This entry documents a search among 12 crystals of space group I-42d for a maximum zone-centre phonon frequency without LO shift of 823.3 cm⁻¹ (tolerance 20.0 cm⁻¹), evaluating candidates individually with PET-OMAD-S in UPET 0.3.1.

The bulk modulus of each candidate is known from earlier calculations and is listed below.

```
candidate  bulk modulus (GPa)
ZnBeS2                   83.7
InCuTe2                  48.5
GaCuTe2                  53.2
NaGaS2                   34.6
CuGeP2                   90.8
InBN2                   221.6
AlCuTe2                  56.3
AgGaS2                   68.5
Al2AsP                   75.8
GaAlAs2                  65.3
TlCuTe2                  44.8
AlAgTe2                  47.5
```

In earlier results for crystals of space group I-42d, the maximum zone-centre phonon frequency without LO shift was mostly higher when the bulk modulus was higher. This tendency is used to select among the candidates.

The first calculation, for GaAlAs2, yields 347.2 cm⁻¹. Since the result is below target, InBN2 is chosen for its higher bulk modulus of 221.6 GPa. It gives 814.5 cm⁻¹. This crystal is the one that was sought, and the search ends here.